This problem asks for the share of Te replaced by S that brings the Poisson's ratio of W3MoTe4Se4 (Pm) to 0.250, within 0.001. Each run is a PET-OMat-S+D3(BJ) calculation in UPET 0.3.1. A run may be performed at each of the settings 0, 25, 50 and 75 %, but at no other setting.

The first run, at 50 %, gives 0.243. The result lies below the target, and one run alone does not indicate the direction of change. A second run at 75 % gives 0.230. A linear estimate from the last two results places the target at about 37 %. The closest setting available, 25 %, gives 0.246. The direction was correct but the step was insufficient. At 0 %, further along, the result is 0.250. This lies within the tolerance of the target value, and no further runs are needed.